Using PBEsol in CP2K, we determined the biaxial strain in the (100) plane required for the Fermi velocity of MnCdCoSi (P4mm) to equal 3.85 ×10⁵ m/s within 0.02 ×10⁵ m/s. Runs are available at 0, +1.2, +2.4 and +3.6 % and at no other settings.

At 0 %, the initial run gave a value of 4.25 ×10⁵ m/s. An extreme setting was used for the first run, and its value exceeded the target. The remaining candidates therefore all lay to one side of it. Moving to +2.4 % gave 4.05 ×10⁵ m/s. The value moved towards the target without reaching it. A further calculation at +3.6 % returned 3.85 ×10⁵ m/s. The result is within the tolerance, and no further runs were needed. In total the search took three runs.